Which of 11 point defects in crystals that contain gallium has a maximum gap near the Fermi level of 1.780 eV, within 0.070 eV? We calculate the maximum gap near the Fermi level for one candidate at a time with PBEsol in Quantum ESPRESSO.

Known values of the change in volume per atom from earlier calculations are given for all candidates in the table below.

| candidate | crystal structure | defect | change in volume (%) |
|---|---|---|---|
| AlGa5N6 | P3m1 | 6.67% Si | 0.08 |
| AlGaInN3 | P3m1 | Cd-doped, cell of 36 atoms | -0.30 |
| Sc3GaN4 | Pmmm | 6.25% O | -0.34 |
| Ga4InP5 | R3m | 25% Zn | -0.92 |
| Al5GaAs2P4 | Cm | 25% C | -8.63 |
| AlGaAsP | R3m | Cd-doped, cell of 28 atoms | 1.19 |
| ScGa2InN4 | Pm | S-doped, cell of 32 atoms | 4.20 |
| AlGa2InO6 | R3 | Sn-doped, cell of 40 atoms | 1.01 |
| Ga2O3 | R-3c | Sn-doped, cell of 40 atoms | 3.13 |
| AlGaO3 | Cm | 16.7% Sn | 4.06 |
| GaN | Cmc2_1 | 12.5% C, −1.5% biaxial strain in the (11-20) plane | 0.89 |

Among point defects in crystals that contain gallium, a larger change in volume per atom has mostly gone with a larger maximum gap near the Fermi level in earlier results. The search uses this to choose candidates.

First we calculate Sn-doped AlGa2InO6: the maximum gap near the Fermi level is 2.351 eV. The value is too high. Ga4InP5 with 25% Zn, with a smaller change in volume per atom of -0.92 %, comes next and gives 0.851 eV. Drawing a straight line through the last two results gives a change in volume per atom of about 0.28 % for the target. Next, then, is AlGa5N6 with 6.67% Si (0.08 %), with 1.824 eV. This crystal is the one that was looked for, and the search ends.